Search for a target formation energy among crystals that contain aluminium

This section looks for a formation energy of −0.236 eV/atom, to within 0.040 eV/atom, among 14 crystals that contain aluminium. The formation energy of each candidate is computed separately with PBEsol+D3(BJ) in GPAW.

Values of the volume per atom for all candidates were available from earlier calculations and are collected below.

```
candidate,volume per atom (Å³)
AlGaIn2As4 (P-42m),24.655
AlCdAsSe (R3m),24.376
Al2GaSbP2 (P3m1),22.584
Al2GaAsP2 (I-4m2),20.821
Al4SbAsP2 (Amm2),22.491
AlGa2B3P3N3 (P-62m),13.989
AlGaIn2P4 (P-42m),22.212
Al3Bi2As (P3m1),27.823
Al2GaN3 (Cmc2_1),10.776
Al2GaInO6 (R3),9.654
AlP (zinc blende),20.056
AlInAsP (R3m),23.383
CsKNaAlH6 (F-43m),13.376
Al2GaAsP2 (P3m1),20.823
```

Earlier results for crystals that contain aluminium show that those with a larger volume per atom mostly have a higher formation energy. This trend guides the choice of candidates.

1. We start with Al2GaInO6, which gives −2.450 eV/atom.
2. Being below the target, this calls for a larger volume per atom. Al3Bi2As, at 27.823 Å³, gives 0.058 eV/atom.
3. Joining the last two results by a straight line gives about 25.693 Å³ as the volume per atom for the target. AlGaIn2As4, with 24.655 Å³, is nearest among those left and gives −0.209 eV/atom.

This result lies within the tolerance, so this crystal is the one looked for.